## Finding a target band gap among crystals that contain zinc

Which of 11 crystals that contain zinc has a band gap of 3.48 eV, within 0.10 eV? The band gap is calculated with revTPSS in VASP, one candidate at a time. The crystal structures were relaxed beforehand with r2SCAN, a different method from the one used for the values here. For all candidates the mean atomic mass is known beforehand. The table below gives it.

```
candidate    structure  mean atomic mass (u)
SrZn2Sb2         P-3m1                 92.38
ZnSnO2            Pmmn                 54.02
ZnCdSn2O6           R3                 51.12
Zn3Sb2           Pn-3m                 87.93
Mg3ZnO4           Cmmm                 25.29
ZnIn4CdS8        F-43m                 63.82
LaZn3SiPb     P6_3/mmc                 95.06
La2Zn6SiPb3      P-6m2                109.98
ZnCd5O6           P2/m                 60.29
Ca3ZnO4           Cmmm                 31.20
Rb4ZnAsP           R3m                 73.31
```

Within crystals that contain zinc, the band gap has mostly been smaller where the mean atomic mass is higher, according to earlier results. This rule, limited to crystals that contain zinc, steers the choice of candidates. The first calculation, for Rb4ZnAsP, gives a band gap of 0.89 eV. The result falls short, and the next choice is Mg3ZnO4, whose mean atomic mass of 25.29 u is lower. It yields 3.47 eV. This is close enough to 3.48 eV, so this crystal is the answer to the search.